Picking out one of the crystals that contain aluminium by its density

Out of 11 crystals that contain aluminium, which one has a density of 2.6 g/cm³ within 0.1 g/cm³? Candidates are calculated one at a time with PBEsol in VASP 6.6.1 to answer this.

For all candidates the mean atomic mass is known in advance, as shown in the following table.

```
candidate,mean atomic mass (u)
NaLiAl2O4 (C222_1),18.49
Al2GaInSb4 (Pm),90.69
Al2SiO5 (Cmcm),20.26
Al3GaAs3P (Pmm2),50.80
YAlIn2N4 (C2/m),50.19
AlGaInAs3 (Imm2),72.72
Al2MoO6 (P-31m),27.32
Al4CoNi3 (Im-3m),42.87
VAlTe4 (I-4),98.05
LiAl2HgPd4 (R-3m),85.90
Al3GaSb2As2 (Pm),68.00
```

Earlier results for crystals that contain aluminium show that those with a higher mean atomic mass mostly have a higher density, which helps guide the choice of the next candidate. Starting with Al2SiO5, the calculation gives 3.6 g/cm³. That is too high, so the next candidate should have a mean atomic mass that is lower: NaLiAl2O4, with 18.49 u. It gives 2.6 g/cm³. The calculation for NaLiAl2O4 gives 2.6 g/cm³, which satisfies the target, and the search ends after two runs.